## Target mean nearest-neighbour distance within crystals of three elements

Among 14 crystals of three elements, one with a mean nearest-neighbour distance of 1.88 Å within 0.04 Å is sought. SevenNet-0 calculations in SevenNet 0.13.0, one candidate at a time.

Mean atomic mass, already known, for each candidate:

| candidate | mean atomic mass (u) |
|---|---|
| WSnO5 (Amm2) | 55 |
| AlAgO2 (P6_3/mmc) | 42 |
| MnFe2Ge (R-3m) | 60 |
| K5NaS3 (P-62m) | 35 |
| YAlIr (Imma) | 103 |
| Al2CuIr (P4/mmm) | 77 |
| ZrGeO4 (P4/nbm) | 38 |
| GaInO3 (Pna2_1) | 47 |
| TaNb5N6 (Imm2) | 61 |
| LaRu2P2 (I4/mmm) | 81 |
| Hf2Ta3C5 (C2/m) | 96 |
| BaZrTe3 (P6_3/mmc) | 122 |
| La5YO9 (P3m1) | 62 |
| TaSbSe5 (Cmcm) | 100 |

Previous results for crystals of three elements mostly pair a higher mean atomic mass with a larger mean nearest-neighbour distance, and candidates are chosen accordingly. Starting with YAlIr: mean nearest-neighbour distance 2.79 Å. The value is above the target, so the next candidate has a lower mean atomic mass. This is ZrGeO4 (38 u), which gives 1.88 Å. Match found after two runs: this crystal meets 1.88 Å within tolerance.